**Finding a target density among crystals that contain tungsten**

To find which of 15 crystals that contain tungsten reaches a density of 9.32 g/cm³ within 0.30 g/cm³, the density is calculated for one candidate after another with PET-OMat-S in UPET.

Each candidate's mean atomic mass is available in advance, as listed here.

\begin{tabular}{lrr}
\hline
candidate & structure & mean atomic mass (u) \\
\hline
NbWMo & P3m1 & 124 \\
Co3W3Si2GeSn & Pm & 98 \\
Ta3NbW2C6 & P-62m & 90 \\
TaW3 & Ama2 & 183 \\
NbCo4W & P-6m2 & 85 \\
TaW2N3 & I4/mmm & 98 \\
WSiC2 & P3m1 & 59 \\
WGeC2 & P3m1 & 70 \\
W3Mo5N8 & P3m1 & 71 \\
WMo8 & I4/mmm & 106 \\
WSiGe & P4/mmm & 95 \\
HfNb2WN4 & P2/m & 76 \\
Zr2PtWSi4 & Pm & 84 \\
TiWO2 & P-6 & 66 \\
ZrWSe5 & I4mm & 96 \\
\hline
\end{tabular}

Trend from earlier results, limited to crystals that contain tungsten: higher mean atomic mass, mostly higher density. Candidates are picked accordingly.

1. The first candidate is Ta3NbW2C6, with a calculated density of 13.23 g/cm³.
2. The value is above the target, so TiWO2 comes next. Its mean atomic mass, 66 u, is lower, and its result is 9.36 g/cm³.

This crystal meets the criterion, so no further candidates are checked.